At which pressure does the volume per atom of GaIn2Te2Se (Immm) reach 25.70 Å³, within 0.07 Å³? Calculations with r2SCAN in VASP are used to answer this question. Calculations are available only at the following settings: 0, 1, 2 and 3 GPa.

The search begins at 0 GPa, where the result is 27.09 Å³. It is well established that pressure lowers the volume per atom. As the current result was too high, the setting 2 GPa was the sensible next choice, and it returned 26.12 Å³. On a linear estimate from the last two runs, the target lies near 2.9 GPa. The nearest setting on offer is 3 GPa, with a result of 25.70 Å³. The result falls within the tolerance, which concludes the search.